The task: find, among 11 crystals of three elements, a crystal whose density is 12.812 g/cm³ within 0.300 g/cm³. We run MACE-MPA-0 in MACE, one candidate at a time. Listed below is the known mean atomic mass for each of the candidates.

```
candidate         mean atomic mass (u)
ZrTiCu2 (P4mm)                   66.55
Ni3Au3Sn2 (Amm2)                125.55
SrZnS2 (R-3m)                    54.28
Zr5C2N3 (I4/mmm)                 52.22
Pt6Si2Ge (P-6)                  144.36
RuAsN (Pmn2_1)                   63.33
WSiGe (Fdd2)                     94.85
ScAlN2 (Imma)                    24.99
AlCuRh (Fmmm)                    64.48
ZrTiN (Pmn2_1)                   51.03
TiWO4 (P2_1/c)                   49.28
```

Earlier results for crystals of three elements show that those with a higher mean atomic mass mostly have a higher density. We use this to choose the next candidate.

1. For RuAsN, the first candidate, the density is 8.135 g/cm³.
2. Too low, which points to a higher mean atomic mass. WSiGe, at 94.85 u, gives 11.094 g/cm³.
3. A linear estimate through the last two points suggests a mean atomic mass near 113.15 u. Ni3Au3Sn2, with 125.55 u, is the nearest candidate left, and it gives 12.649 g/cm³.

This is the crystal we were after, found after three runs.